**Screening crystals that contain germanium for a target elastic constant C12**

Target: an elastic constant C12 of 70.1 GPa, within 7.0 GPa, among 11 crystals that contain germanium. Candidates are computed in turn with MACE-MPA-0 in MACE. Each candidate's volume per atom, taken from earlier calculations:

```json
[
  {"candidate": "Ru3Ge", "structure": "P6_3/mmc", "volume per atom (Å³)": 14.1},
  {"candidate": "YMn2Ge2C", "structure": "P4/mmm", "volume per atom (Å³)": 14.2},
  {"candidate": "Ni2Si3Ge", "structure": "Pn-3m", "volume per atom (Å³)": 14.1},
  {"candidate": "Ge3Sn2Te4Se", "structure": "R3m", "volume per atom (Å³)": 29.5},
  {"candidate": "GeS", "structure": "rock salt", "volume per atom (Å³)": 20.3},
  {"candidate": "Ir4Si3Ge", "structure": "R3", "volume per atom (Å³)": 13.6},
  {"candidate": "SiGe3Sn6", "structure": "R3m", "volume per atom (Å³)": 30.1},
  {"candidate": "CeCuAgGe2", "structure": "I-4m2", "volume per atom (Å³)": 19.2},
  {"candidate": "Si2Ge5Sn3", "structure": "R3m", "volume per atom (Å³)": 25.9},
  {"candidate": "PrMn2Ge2C", "structure": "P4/mmm", "volume per atom (Å³)": 15.0},
  {"candidate": "HfZn2GeO6", "structure": "R3", "volume per atom (Å³)": 10.9}
]
```

For crystals that contain germanium, earlier results suggest that the elastic constant C12 is mostly lower where the volume per atom is larger, so the choice follows the volume per atom.

Si2Ge5Sn3 comes first. Its elastic constant C12 is 48.7 GPa. Since the result falls short of the target, the next candidate is chosen with a smaller volume per atom. This is GeS, with a volume per atom of 20.3 Å³, and its calculation yields 28.4 GPa. Moving away from the target, GeS shows that volume per atom is not the only factor. The search goes on. Since the result falls short of the target, the next candidate is chosen with a smaller volume per atom. This is PrMn2Ge2C, with a volume per atom of 15.0 Å³, and its calculation yields 73.2 GPa. That matches the target of 70.1 GPa, so this is the crystal sought, found after three runs.